Question: at which share of Al replaced by Ga does the mean nearest-neighbour distance of AlSb (zinc blende) reach 2.6537 Å, within 0.0010 Å? Calculations with PET-MAD-S 1.6+D3(BJ) in UPET answer it. Runs are possible only at 0, 25, 50, 75 and 100 %.

The first try uses 0 % and yields 2.6641 Å.

The first run uses the setting at one end of the range and gives a value that is too high. Only settings on one side remain, so 50 % comes next. It gives 2.6536 Å.

The value falls within the tolerance. No further run is needed.